Target: a density of 7.705 g/cm³ for IrWO5 (Amm2), within 0.020 g/cm³. The setting varied is biaxial strain in the (001) plane, and each run uses MACE-MPA-0 in MACE 0.3.16. The choice of setting is confined to -1.6, -0.8, 0, +0.8 and +1.6 %.

The search starts at 0 %, which gives 7.909 g/cm³. The value so far is too high. Since stretching a crystal usually lowers its density, the next setting is +1.6 %, which gives 7.715 g/cm³. That meets the target of 7.705 g/cm³ within the tolerance, and the search stops after two runs.